# Biaxial strain in the (001) plane as a control on the band gap of BaSn2PbO6 (Amm2)

For BaSn2PbO6 (Amm2), the question is which biaxial strain in the (001) plane yields a band gap of 0.988 eV within 0.020 eV. Calculations with PBEsol, carried out in the unnamed code, provide the answer. No settings other than -1, -0.5, 0, +0.5 and +1 % were considered in the runs.

At -1 %, the initial run returns 1.220 eV.

With the extreme setting already giving too high a value, the search can only proceed in one direction. The next run therefore uses 0 %, and the value it gives is 1.069 eV.

From a linear estimate based on the last two runs, the target should lie near +0.54 %. A run at the nearest available setting, +0.5 %, gives 0.992 eV.

The value falls within the tolerance, and the search stops here, having used three runs.